Finding the biaxial strain in the (110) plane at which CdZnS2 (P-4m2) reaches a target mean nearest-neighbour distance

For CdZnS2 (P-4m2), the question was which biaxial strain in the (110) plane would bring the mean nearest-neighbour distance to 2.398 Å, within 0.001 Å. Runs with Stillinger-Weber in LAMMPS 22 Jul 2025 were made to settle it. Calculations were limited to the settings -1, -0.5, 0, +0.5 and +1 %.

We began at 0 % and obtained 2.402 Å. Given a value that was too high, and given that stretching a crystal usually moves its atoms apart, the search moved to -1 %. The calculation returned 2.394 Å. Treating the last two results as lying on a straight line gave an estimate of about -0.50 %, so the next run was made at -0.5 %, yielding 2.398 Å. With the result inside the tolerance around the target of 2.398 Å, the search finished after three runs.

Each of the runs above appears in the table below, listed in the order of calculation.

```
strain (%)	mean nearest-neighbour distance (Å)
0	2.402
-1	2.394
-0.5	2.398
```